We want the share of Si replaced by Ge at which ZrSi2 (Cmcm) has a lattice parameter b of 3.715 Å, with a tolerance of 0.005 Å. Each run is a PBEsol calculation in the unnamed code. For this question, the set of allowed settings is fixed: 0, 12.5, 62.5, 87.5 and 100 %.

We start at 12.5 %. The result is 3.671 Å. Too low. A single run does not say which way to change the setting, so the next run is at 0 %. It gives 3.660 Å. The linear estimate from the last two runs is about 63 %. At 62.5 %, the nearest available setting, the result is 3.718 Å. With 3.718 Å at 62.5 %, the target of 3.715 Å is met.